This search asks at which pressure ZrPbAsN (P3m1) reaches a volume per atom of 20.874 Å³, within 0.050 Å³. CP2K with LDA supplies the values. Only the settings 0, 1, 2 and 4 GPa are available for a run, and the search stays within them.

The first run, at 0 GPa, gives 21.221 Å³. So far the value is too high. We know that pressure lowers the volume per atom. This points to 2 GPa as the next setting, and it yields 20.619 Å³.

A linear estimate from the last two runs puts the target near 1.2 GPa. We run the nearest available setting, 1 GPa, and obtain 20.890 Å³. That is close enough to the target of 20.874 Å³, and the search ends here.